The isotopically pure lattice thermal conductivity at 300 K of LiNbS2 (P6_3/mmc) should come to 18.32 W/(m K), within 0.50 W/(m K). I searched for the pressure that does this, using PBEsol in VASP. Keep in mind that the settings are limited to 0, 3, 6 and 12 GPa.

I began with a run at 0 GPa. It came out at 15.50 W/(m K).
The first run used a setting at one end of the range, and its value was too low. So only settings on one side are left. Next I tried 6 GPa. It gives 20.44 W/(m K).
From the last two runs, a linear estimate gives roughly 3.4 GPa. So I ran 3 GPa, the nearest setting. That gave 18.16 W/(m K).
This lies within the tolerance of the target. The search took three runs.